**Picking out one of the crystals of two elements by its density**

Using Quantum ESPRESSO 7.5 with PBEsol+D4, I went through 10 crystals of two elements one at a time to find one with a density of 6.55 g/cm³, within 0.40 g/cm³. Here is the known mean atomic mass for every candidate:

| candidate | mean atomic mass (u) |
|---|---|
| BN (zinc blende) | 12.4 |
| NiPt (P4/mmm) | 126.9 |
| MnNi3 (Cu3Au type) | 57.8 |
| TaRu (P4/mmm) | 141.0 |
| CuPt (R-3m) | 129.3 |
| SnTe (rock salt) | 123.2 |
| PtSe2 (CdI2 type) | 117.7 |
| TiNi (CsCl type) | 53.3 |
| WMo (Cmmm) | 139.9 |
| MnPt3 (Cu3Au type) | 160.0 |

The choice leans on earlier results for crystals of two elements, where a higher mean atomic mass has mostly meant a higher density. PtSe2 goes first and comes out at 10.30 g/cm³. That's too high, so next is a crystal with a lower mean atomic mass: MnNi3, at 57.8 u. It gives 9.12 g/cm³. Too high. Going to a lower mean atomic mass, I picked TiNi (53.3 u), which gives 6.84 g/cm³. That is the one. Finished after three runs.